Question: which strain along [111] under uniaxial stress brings the volume per atom of GaN (rock salt) to 9.34 Å³, within 0.01 Å³? We use PET-MAD-S 1.6+D3(BJ) calculations in UPET to find out. Pick the setting from this list: -0.8, 0, +0.8 and +1.6 %. Other values cannot be run.

Run 1 is at 0 %. We get 9.30 Å³.
The current value is too low. Because stretching a crystal usually gives it more volume, the next setting is +1.6 %. This run gives 9.40 Å³.
A straight line through the last two points crosses the target near +0.64 %. The closest setting we can run is +0.8 %. It gives 9.34 Å³.
This lies within the tolerance. The search took three runs.